## The formation energy of crystals that contain calcium and the choice of a crystal

Here the search runs over 12 crystals that contain calcium. The aim is a formation energy of −3.1661 eV/atom, within 0.1000 eV/atom, and each candidate is calculated separately with PBEsol in the unnamed plane-wave code. The following table gives, for each candidate, the volume per atom obtained in earlier calculations.

| candidate | volume per atom (Å³) |
|---|---|
| Ca4InAuN2 (Amm2) | 20.36 |
| CaCu2Sn2 (Cmcm) | 20.89 |
| CaIrSi3 (I4mm) | 17.09 |
| CaPb3F8 (Pm-3m) | 16.12 |
| CaTi2PbO6 (Pmm2) | 12.67 |
| Ba2CaTi3O9 (Cmmm) | 12.12 |
| Ca2TiSnO6 (Fm-3m) | 12.15 |
| CaTiO3 (Amm2) | 11.51 |
| BaSrCa8 (P4/m) | 43.26 |
| Ca3CdO4 (P4/mmm) | 13.35 |
| Ca3Ag3SbP2 (P-62m) | 20.76 |
| CaZn3Ga (I4mm) | 18.28 |

Among crystals that contain calcium, a larger volume per atom has mostly gone together with a higher formation energy in earlier results, and the search makes use of this.

The first candidate is Ca3Ag3SbP2, whose formation energy comes out as −0.7605 eV/atom. The result lies above the target. We therefore turn to a crystal with a smaller volume per atom, namely Ba2CaTi3O9 (12.12 Å³), and obtain −3.2039 eV/atom. The result meets the target of −3.1661 eV/atom within the tolerance, and this crystal is the one sought.